Search over pressure for a target lattice parameter c in GdYN2 (P-6m2)

Calculations with PET-OMat-S in UPET were run to find the pressure that brings the lattice parameter c of GdYN2 (P-6m2) to 4.83 Å, within 0.01 Å. Calculations can only be run at 0, 5, 10 and 15 GPa.

A first run at 0 GPa results in 4.98 Å.

It is known that pressure usually shortens the lattice parameters. As the current value is too high, the next setting is 10 GPa, and it gives 4.87 Å.

A straight line through the last two runs reaches the target at about 13.6 GPa. The nearest available setting is 15 GPa, which gives 4.83 Å.

With this, the search is complete after three runs.